# A target density among crystals that contain selenium

The search covers 13 crystals that contain selenium, looking for a density of 7.3 g/cm³ give or take 0.1 g/cm³. Each candidate is calculated in turn, with LDA in VASP.

Below are the candidates and their already known mean atomic mass.

```
candidate          mean atomic mass (u)
Cd2Hg2SeS3 (Pmm2)                   100
BiSeBr (Pnma)                       123
Ge4Te2SeS (C2/m)                     82
LiGaSe2 (P-3m1)                      59
SiGeSn2Se8 (Cmm2)                    81
OsSbSe (P2_1/c)                     130
Mg3ZnSe4 (P3m1)                      57
Zn3Cd2Se2S3 (R3m)                    68
CdHgTeSe (P3m1)                     130
Al2SeO2 (I4/mmm)                     33
HfSeS (P3m1)                         97
MnSe (Cmc2_1)                        67
Zr2HfSe6 (Immm)                      93
```

For crystals that contain selenium, earlier results link a higher mean atomic mass with a higher density in most cases. That trend steers the choice of candidate. First candidate: MnSe. It gives 5.2 g/cm³. Too low. The next candidate should have a higher mean atomic mass, so Cd2Hg2SeS3 (100 u) is tried. It gives 6.6 g/cm³. A straight line through the last two results puts the target at a mean atomic mass of about 117 u. Of those left, BiSeBr comes nearest (123 u) and gives 7.3 g/cm³. The crystal matches the target of 7.3 g/cm³, so no further crystals need checking.